## Screening crystals of two elements for a chosen band gap

The task is to find which of 10 crystals of two elements has a band gap of 0.42 eV, within 0.05 eV. The band gap is calculated one candidate at a time with PBEsol in PySCF. The crystal structures themselves had been relaxed beforehand with a different method, r2SCAN. What we did know from the start is the mean atomic mass of each crystal:

\begin{tabular}{lrr}
\hline
candidate & structure & mean atomic mass (u) \\
\hline
Li2O & antifluorite & 10 \\
Pt2Ge & I4/mmm & 154 \\
Si9Pb & I-4 & 46 \\
TiNi3 & Cu3Au type & 56 \\
GeTe & P6\_3/mmc & 100 \\
AlAs & P4\_2/mnm & 51 \\
InSb & Cmcm & 118 \\
Cu2O & Pn-3m & 48 \\
SiGe & R-3m & 50 \\
RhPb & P6/mmm & 155 \\
\hline
\end{tabular}

A helpful pattern from earlier work on crystals of two elements is that those with a higher mean atomic mass mostly have a smaller band gap. We can use that to decide which candidate to try. I started with TiNi3, which gives 0.00 eV. That is too low, so the next candidate should have a lower mean atomic mass: Si9Pb, with a mean atomic mass of 46 u. It gives 0.43 eV. This crystal is the answer, since its result is within the tolerance of the target.